PBEsol calculations with Quantum ESPRESSO locate the pressure giving LiNbO3 (R-3c) a mean nearest-neighbour distance of 1.9565 Å (tolerance 0.0020 Å). Calculations are available only at 0, 1.5, 3, 4.5 and 6 GPa.

A first calculation at 0 GPa yields 1.9699 Å. The current value is too high, and pressure usually brings the atoms closer together. The search therefore moves to 1.5 GPa, with 1.9570 Å. This satisfies the tolerance, and the search is complete after two runs.